## Search for the biaxial strain in the (010) plane that gives Ta2NbGe6 (C222) the wanted density

Using UPET 0.3.1 with PET-OMat-S, a series of runs for Ta2NbGe6 (C222) was made to locate the biaxial strain in the (010) plane that gives a density of 9.58 g/cm³ to within 0.02 g/cm³. At 0, +1, +2 and +3 %, and at no other setting, runs could be performed.

Starting at 0 %, the calculation yields 9.98 g/cm³. It is known that stretching a crystal usually lowers its density. With the current value too high, +1 % is chosen next and yields 9.85 g/cm³.

The linear estimate based on the last two runs is about +3.1 %. Running at the nearest available setting, +3 %, yields 9.57 g/cm³. This lies within the tolerance, so the search ends here.

In the table that follows, each run mentioned above appears in the order in which it was performed.

| strain (%) | density (g/cm³) |
|---|---|
| 0 | 9.98 |
| 1 | 9.85 |
| 3 | 9.57 |